# Searching crystals of space group R32 for a wanted formation energy

Which of 14 crystals of space group R32 has a formation energy of -2.23 eV/atom, within 0.09 eV/atom? We calculate the formation energy for one candidate at a time. Each run uses SevenNet-0 in SevenNet 0.13.0. Previous calculations provide the volume per atom for all candidates. They are listed in the following table.

```
candidate	volume per atom (Å³)
YInO3	14.18
Li2NbBiO6	11.85
CeAl2PbO6	11.07
CeIn2PbO6	14.39
Zr3Nb3Hg2	20.41
AlInO3	10.91
Na3LiTa4O12	11.94
CaZrAl2O6	10.11
Fe4Se3S3	15.43
NaLiNb2S6	21.05
CdSnS3	22.89
CeGa2PbO6	12.12
Ti2SnPbO6	12.38
ZnSnO3	11.90
```

For crystals of space group R32, earlier results link two properties. A larger volume per atom mostly comes with a higher formation energy. We pick candidates with this in mind.

We start with NaLiNb2S6. The result is -0.84 eV/atom.

We are above the target. Next is CeIn2PbO6, with a smaller volume per atom of 14.39 Å³. Its result is -1.91 eV/atom.

Draw a straight line through the last two points. It meets the target at a volume per atom of about 12.40 Å³. We take Ti2SnPbO6, with 12.38 Å³, which gives -2.28 eV/atom.

The result is close enough to the target. This crystal is the answer.